The phonon-limited electron mobility at 300 K in the strained plane of AlH3 (R-3c) is to be brought to 704 cm²/(V s), within 3 cm²/(V s), by adjusting the biaxial strain in the (10-10) plane. Each run is a PBEsol calculation in Quantum ESPRESSO. For the mobility, the bands were fitted to HSE06 in VASP, and the electron–phonon couplings come from a GGA in Quantum ESPRESSO. Calculations are available at the following settings only: -1, 0, +1 and +2 %.

The initial run is made at 0 % and gives 735 cm²/(V s). The value exceeds the target. As one run does not reveal the direction, +2 % is tried next, giving 755 cm²/(V s).

The previous step led away from the target. Reversing direction, a run at -1 % yields 704 cm²/(V s). That result lies within the tolerance, and the search is complete.